# Finding the pressure that gives In2Te3 (R-3m) a target volume per atom

I wanted to find the pressure at which the volume per atom of In2Te3 (R-3m) reaches 29.1 Å³, within 0.1 Å³, using LDA calculations in SIESTA. Only the settings 0, 0.5, 1 and 2 GPa are open to me for calculations.

Starting point: 2 GPa, result 28.1 Å³. At this point the result is too low. I know that pressure lowers the volume per atom, so the next setting to try is 1 GPa. It gave 28.6 Å³. The linear estimate from the two latest runs is 0.00 GPa. Taking the nearest setting, 0 GPa, I obtained 29.1 Å³. The result lies within the tolerance of the target, so no further runs are needed.